Screening crystals that contain niobium for a prescribed density of states near the Fermi level

Among 10 crystals that contain niobium, we look for one with a density of states near the Fermi level of 0.434 states/eV per atom within 0.020 states/eV per atom. The density of states near the Fermi level is calculated for one candidate at a time with PBE in GPAW. For each candidate, the mean nearest-neighbour distance has been calculated before. These values are summarised in the table that follows.

| candidate | structure | mean nearest-neighbour distance (Å) |
|---|---|---|
| TaNbMoP3 | R3 | 2.509 |
| TaNbW2 | P4/mmm | 2.806 |
| Nb2Mo | P-3m1 | 2.789 |
| Zr2NbN3 | P-6m2 | 2.267 |
| Ta3Nb3Al4 | Amm2 | 2.606 |
| TiNb2Al | P4/mmm | 2.822 |
| Ta3NbSiC3 | Immm | 2.252 |
| HfNbCN | P4/mmm | 2.251 |
| NbAl6Mo | P-6m2 | 2.781 |
| NbMoN2 | P-3m1 | 2.198 |

For crystals that contain niobium, earlier results link the mean nearest-neighbour distance to the density of states near the Fermi level. Those with a larger mean nearest-neighbour distance mostly have a higher density of states near the Fermi level. The search makes use of this trend.

The first candidate is Nb2Mo, with a density of states near the Fermi level of 0.910 states/eV per atom.

The value lies above the target. The next choice is Zr2NbN3, with a smaller mean nearest-neighbour distance of 2.267 Å. It gives 0.585 states/eV per atom.

Since the value is too high, NbMoN2 is taken next for its smaller mean nearest-neighbour distance of 2.198 Å. The result is 0.402 states/eV per atom.

A linear estimate gives a mean nearest-neighbour distance of about 2.210 Å. Among the remaining candidates, HfNbCN comes closest at 2.251 Å. It gives 0.368 states/eV per atom.

The value for HfNbCN went the wrong way. This shows that the mean nearest-neighbour distance is not the only factor. Since the value is too low, Ta3NbSiC3 is taken next for its larger mean nearest-neighbour distance of 2.252 Å. The result is 0.449 states/eV per atom.

This value is within the tolerance. The search ends with this crystal, after five runs.